We want to find the thickness of a film with (0001) faces at which Al2O3 (R-3c) has a band gap of 3.37 eV, allowing a tolerance of 0.08 eV. The calculations use RPBE in GPAW 26.7.0. Structural relaxation had been done separately, with PBEsol, prior to the calculations reported here. We were able to run the calculations at 4.3, 8.7, 13 and 17.4 Å, and at no other settings.

At 13 Å, the starting point, the result is 4.85 eV.

The first value is too high. A run at 17.4 Å is needed to establish the direction, and it gives 4.87 eV.

That moved away from the target. We therefore go to the other side, to 8.7 Å, and obtain 4.80 eV.

That moved in the right direction, though not far enough. Continuing to 4.3 Å gives 3.35 eV.

The search is therefore complete after four runs.